We look for the biaxial strain in the (001) plane that gives ZrTiW2Si4 (Pm) a strain normal to the plane of -0.6 %, to within 0.2 %. Each run is a PBE calculation in GPAW. Each run must use one of the listed settings. These are -1.5, -0.75, +0.75 and +1.5 %.

We start at +1.5 %. The result is -1.5 %. Here the result is too low. It is known that a crystal that is stretched in a plane usually gets thinner across it. Following this, we try +0.75 %. It yields -0.7 %. Close enough. The target of -0.6 % is reached, and the search ends after two runs.